For 11 crystals that contain tin, the question is which one reaches an elastic constant C44 of 84.83 GPa within 3.00 GPa. One candidate after another is calculated with MACE-MPA-0, using MACE. Each candidate's mean nearest-neighbour distance, from earlier calculations, appears in the table below.

| candidate | mean nearest-neighbour distance (Å) |
|---|---|
| Li2Ga2CdSn (R3m) | 2.7325 |
| ZrNbSnO6 (P3m1) | 2.1561 |
| Cu3AgPd2Sn2 (R3m) | 2.6681 |
| SnO2 (fluorite) | 2.2070 |
| SnPb3Te3S (P4/mmm) | 3.1057 |
| MnAg2SnS4 (I-42m) | 2.4571 |
| SrTi2SnO6 (P4/mmm) | 2.1335 |
| GaCuSn2O6 (R3) | 2.0310 |
| Ge5SnN8 (R-3m) | 1.9678 |
| Mn2FeSnC (P4/mmm) | 2.1241 |
| Ba2SrSn3O9 (P-3m1) | 2.2472 |

For crystals that contain tin, earlier results indicate that the elastic constant C44 is mostly lower where the mean nearest-neighbour distance is larger. This trend guides the choice. The search starts with ZrNbSnO6, whose elastic constant C44 is found to be 95.31 GPa. Since the result exceeds the target, the next candidate is Ba2SrSn3O9, with a larger mean nearest-neighbour distance of 2.2472 Å. Its result is 84.07 GPa. This crystal is therefore the one sought, and the search ends.